PET-OMat-S calculations in UPET 0.3.1, one candidate at a time, seek an elastic constant C44 of 109.4 GPa (within 8.0 GPa) among 15 crystals that contain molybdenum. Earlier calculations provide the formation energy of every candidate, listed below.

```
candidate          formation energy (eV/atom)
MgFeCuMo (P4mm)                          0.28
NbRu2Mo (P4mm)                           0.05
ScMoC2 (P6_3/mmc)                       −0.47
Zr2WMo3N6 (P3m1)                        −0.70
CoMoSi4 (R-3m)                          −0.24
Ta2Mo4CN5 (P3m1)                        −0.54
Ta3NbMo4 (P4/mmm)                       −0.16
Mo3Si (Pm-3n)                           −0.33
Ti2PtMo (Heusler)                       −0.64
NbAl10Mo (R-3)                          −0.23
MoSiGe (P4/nmm)                         −0.30
In7Mo (Im-3m)                            0.31
Al6CoCuMo (I4mm)                        −0.05
CrMo5N6 (P-3m1)                         −0.50
Co7W3Mo3 (R3m)                          −0.03
```

In earlier results for crystals that contain molybdenum, the elastic constant C44 is mostly lower where the formation energy is higher. Candidates are chosen accordingly. Starting with MgFeCuMo gives 90.7 GPa. Since the value is too low, the search moves to a lower formation energy: Co7W3Mo3 (−0.03 eV/atom), giving 94.8 GPa. This is too low, so a crystal with a lower formation energy comes next: Al6CoCuMo, with −0.05 eV/atom. It gives 46.3 GPa. The result for Al6CoCuMo moved away from the target, against the rule of thumb, so formation energy is not all that counts. The search goes on. To bring the value up, MoSiGe with a lower formation energy (−0.30 eV/atom) is calculated next: 140.1 GPa. A straight line through the last two points calls for a formation energy of about −0.22 eV/atom. NbAl10Mo, whose formation energy is −0.23 eV/atom, comes nearest and gives 98.4 GPa. The last two results, joined by a straight line, reach the target at a formation energy of about −0.25 eV/atom. Of the remaining crystals, CoMoSi4 with −0.24 eV/atom is closest. It gives 116.2 GPa. The result is within the tolerance, and this crystal is the one sought.